Selection of a crystal by band gap from sheets that contain indium

We screen 12 sheets that contain indium for a band gap of 0.68 eV, within 0.08 eV, calculating one candidate after another with PBEsol in GPAW.

The table lists the mean nearest-neighbour distance of the candidates, taken from earlier calculations.

| candidate | mean nearest-neighbour distance (Å) |
|---|---|
| In3Te2S | 2.63 |
| GaIn2S3 | 2.40 |
| InBiPF | 2.53 |
| Ga2InTe3 | 2.60 |
| InF | 2.31 |
| InBiPBr | 2.81 |
| AlGa2In3S6 | 2.41 |
| In3Sb3Te6Se2S | 2.84 |
| InBiPCl | 2.74 |
| In4TeSeS2 | 2.60 |
| GaIn2Sb3Se9 | 2.69 |
| InSb3S6 | 2.62 |

Earlier results for sheets that contain indium show that those with a larger mean nearest-neighbour distance mostly have a smaller band gap, which guides the choice. The band gap of In4TeSeS2, the first candidate, comes out as 1.18 eV. To lower the result, GaIn2Sb3Se9 is chosen for its larger mean nearest-neighbour distance of 2.69 Å. It gives 0.69 eV. The result meets the target of 0.68 eV within tolerance, and the search ends with this crystal after two runs.